This section determines the pressure at which the mean nearest-neighbour distance of Ti4AlCoN2 (P-6m2) reaches 2.206 Å, within 0.001 Å. The answer is obtained from PET-OMAD-S calculations in UPET. The available runs are restricted to the settings 0, 1.5, 3 and 4.5 GPa.

The initial run is made at 0 GPa and gives 2.212 Å. As the current value is too high and pressure usually brings the atoms closer together, the search moves to 3 GPa. The result there is 2.201 Å.

From the last two runs, a linear estimate puts the target at approximately 1.6 GPa. The next run is therefore at 1.5 GPa, the nearest setting available, and gives 2.206 Å. The result agrees with the target of 2.206 Å within the tolerance, so no further run is needed.